The biaxial strain in the (010) plane at which YTaO4 (P2/c) reaches a target volume per atom

This entry records a search for the biaxial strain in the (010) plane that brings the volume per atom of YTaO4 (P2/c) to 11.949 Å³, with a tolerance of 0.020 Å³. Each run uses PET-OMAD-S in UPET. The settings open to calculation are limited to -1.2, 0, +1.2 and +2.4 %.

The first run, at +2.4 %, gives 12.402 Å³. At this stage the result is too high. It is known that stretching a crystal usually gives it more volume, so the search moved to +1.2 %, which gave 12.253 Å³. A straight line through the last two runs reaches the target at about -1.2 %. The nearest available setting is -1.2 %, which gives 11.951 Å³. That is close enough to the target of 11.949 Å³, and the search stops after three runs.